Goal: find, among 14 crystals of space group R3, a crystal whose formation energy is -3.1989 eV/atom within 0.1000 eV/atom. Calculations use r2SCAN in the unnamed code, one candidate at a time.

Known mean atomic mass for all candidates:

```
candidate	mean atomic mass (u)
ScGa3O6	35.01
LiAgBi2O6	62.88
Mg2HfGeSe6	77.36
Si7Sn	39.41
NaZr2BiO6	51.04
Sc5Ga3O12	31.30
Co4SiGe3	60.21
Mg2Zn3CdO6	37.76
Y3InO6	47.75
Y2AlGaO6	37.05
Sc3AlO6	25.78
MgZnGeSnO6	37.70
Mg2TiGeSe6	64.29
TiFe2BiO6	46.45
```

Among crystals of space group R3, a higher mean atomic mass has mostly gone with a higher formation energy in earlier results, so the choice is made with that in mind.

TiFe2BiO6 is calculated first and gives -1.9153 eV/atom.

Above target, so the next pick is Sc5Ga3O12, whose mean atomic mass, 31.30 u, is lower. Result: -3.1429 eV/atom.

Found it. This crystal meets the tolerance after two runs.